Target: a transverse speed of sound of 2.133 km/s, within 0.050 km/s, among 15 crystals that contain platinum. Method: PET-OMat-S in UPET 0.3.1, one candidate per run. The volume per atom of each candidate is known from earlier calculations and is listed in the table below.

| candidate | structure | volume per atom (Å³) |
|---|---|---|
| Ni4PdPt2 | R3m | 13.1 |
| Al4AgAu2Pt | P2_1 | 17.1 |
| AlCoNiPt | Pmmm | 12.6 |
| YGaPt | P-62m | 19.9 |
| CoNi2Pt2 | Imm2 | 13.0 |
| AlIn3Pt2 | Cmmm | 21.3 |
| Pt8SeS7 | P1 | 17.9 |
| Fe3Ni5Pt2 | C2/m | 11.7 |
| PtIrSi2 | Pmn2_1 | 14.9 |
| PtTe2 | Pa-3 | 24.9 |
| Al2PtIr | P4/mmm | 14.3 |
| Fe9Pt2Ge | Cmmm | 12.7 |
| CoNiCuPt | P4mm | 12.4 |
| MnGaPtOs | R3m | 14.4 |
| LaGa5Pt | P4/mmm | 20.3 |

In earlier results for crystals that contain platinum, those with a larger volume per atom mostly had a lower transverse speed of sound. This trend is used to decide which candidate to try next.

The first run is for Fe3Ni5Pt2 and gives 3.022 km/s. The value is too high, so the search turns to a larger volume per atom: YGaPt, at 19.9 Å³, gives 1.861 km/s. A linear estimate from the last two results places the target near a volume per atom of 18.0 Å³. The closest remaining candidate is Pt8SeS7, with 17.9 Å³, which yields 2.122 km/s. This crystal is the one that was looked for, so the search ends here.